In this exercise, the share of Rb replaced by K is varied until the lattice parameter a of Rb3Au3Sb2 (R-3m) lies within 0.010 Å of 6.438 Å. The lattice parameter a is calculated with PET-MAD-S 1.6 in UPET. The settings that can be run are 0, 33.3, 66.7 and 100 %, and nothing in between.

A first calculation at 66.7 % yields 6.364 Å. The value is too low. One run alone does not tell the direction, so we try 0 % next and get 6.478 Å. From a linear estimate based on the last two runs, the target lies near 23 %. The closest setting we can use is 33.3 %, giving 6.444 Å. Since this is within the tolerance, no further runs are needed. In total the search took three runs.